A target formation energy among crystals that contain germanium

Here we search among 9 crystals that contain germanium for one with a formation energy of -0.423 eV/atom, within 0.100 eV/atom. Each candidate is calculated in turn with PBEsol in VASP 6.6.1. The table below gives the volume per atom for each candidate, as obtained in earlier calculations.

```
candidate          volume per atom (Å³)
MgMnGe2N4 (Cm)                   13.061
GeSnBi2Te5 (P1)                  32.331
Zr3GeO8 (P-4m2)                  10.882
PdIr5SiGe2 (Amm2)                14.420
ZrHf2GeO8 (I-42m)                10.706
NiRuSiGe (P2_1)                  12.600
Si5Ge (Imm2)                     20.449
Si14GeSn (P-4m2)                 21.015
Si4Ge3Sn (P-43m)                 22.613
```

Earlier results for crystals that contain germanium show that those with a larger volume per atom mostly have a higher formation energy, and we use this to guide the choice.

1. Our first choice is Si5Ge. Its formation energy is 0.005 eV/atom.
2. To bring the result down, we choose MgMnGe2N4, whose volume per atom is smaller at 13.061 Å³. The calculation gives -0.085 eV/atom.
3. The value is too high. Zr3GeO8 has a smaller volume per atom, namely 10.882 Å³, so it comes next, giving -2.958 eV/atom.
4. From the last two results, a straight line reaches the target at a volume per atom of about 12.805 Å³. We take NiRuSiGe (12.600 Å³), the nearest remaining candidate, and get -0.485 eV/atom.

Its value matches the target of -0.423 eV/atom within the tolerance, so this is the crystal the search was meant to find.